Using PBE in VASP 6.6.1, the formation energy is calculated for candidates from 11 crystals that contain lanthanum in turn until one lies within 0.08 eV/atom of -2.38 eV/atom. Each candidate's mean atomic mass is known beforehand and is given in the table below.

| candidate | mean atomic mass (u) |
|---|---|
| La2WS6 (R-3) | 72.7 |
| SrLaNiO4 (Cmcm) | 49.9 |
| LaIn2Ni (Cmcm) | 106.8 |
| LaYRu4P4 (C2/m) | 75.6 |
| LaZnFe (Pm) | 86.7 |
| La2AgAu4Pb (R-3m) | 172.6 |
| LaGa2BiO6 (P-3m1) | 58.3 |
| LaYFe2O6 (P4/mmm) | 43.5 |
| CaLaTi2O6 (Fm-3m) | 37.1 |
| La10Si3Ge3 (P-62m) | 105.7 |
| LaHfFe4Si4 (C2/m) | 65.3 |

Among crystals that contain lanthanum, a higher mean atomic mass has mostly gone with a higher formation energy in earlier results. The choice of candidates follows this trend.

1. La10Si3Ge3 is calculated first and gives -0.63 eV/atom.
2. The value exceeds the target, so the search moves to a lower mean atomic mass. CaLaTi2O6, at 37.1 u, gives -3.18 eV/atom.
3. Fitting a straight line to the last two points gives a target mean atomic mass near 58.6 u. LaGa2BiO6, with 58.3 u, is the nearest candidate left and gives -2.02 eV/atom.
4. Joining the two most recent results by a straight line indicates a mean atomic mass of about 51.7 u. Among those left, SrLaNiO4 (49.9 u) lies nearest and gives -2.37 eV/atom.

This crystal meets the target, which ends the search.